This search goes through 9 crystals that contain tin looking for a Young's modulus of 62.92 GPa (tolerance 7.00 GPa). Each candidate is calculated on its own, using PBE in GPAW 26.7.0. The table below gives the mean nearest-neighbour distance of each candidate, taken from earlier calculations.

<table>
<tr><th>candidate</th><th>structure</th><th>mean nearest-neighbour distance (Å)</th></tr>
<tr><td>Ge3Sn</td><td>P-4m2</td><td>2.57</td></tr>
<tr><td>BaCaSn2O6</td><td>Fm-3m</td><td>2.23</td></tr>
<tr><td>K2Sn2SbP</td><td>P3m1</td><td>3.01</td></tr>
<tr><td>SnO2</td><td>Fd-3m</td><td>1.92</td></tr>
<tr><td>Si4SnC5</td><td>P3m1</td><td>1.91</td></tr>
<tr><td>Sn3N4</td><td>I-43d</td><td>2.07</td></tr>
<tr><td>MgSnN2</td><td>P3m1</td><td>2.06</td></tr>
<tr><td>Si6GeSn</td><td>P-42m</td><td>2.42</td></tr>
<tr><td>CsSnICl2</td><td>P4/mmm</td><td>3.12</td></tr>
</table>

For crystals that contain tin, past results show mean nearest-neighbour distance and Young's modulus mostly moving in opposite directions: a larger mean nearest-neighbour distance, a lower Young's modulus. That steers the search.

We started with BaCaSn2O6. Its Young's modulus comes out at 220.85 GPa. The last result is above the target, so the search moves to a larger mean nearest-neighbour distance. K2Sn2SbP, with 3.01 Å, gives 36.37 GPa. Too low, so we chose Ge3Sn, with a smaller mean nearest-neighbour distance of 2.57 Å. It gives 83.65 GPa. Search closed after three runs without a hit. Going by the results so far and the rule we used to steer the search, the crystal we want should have a mean nearest-neighbour distance between 2.57 Å and 3.01 Å, but none of the remaining candidates falls in that window. The closest was Ge3Sn, at 83.65 GPa.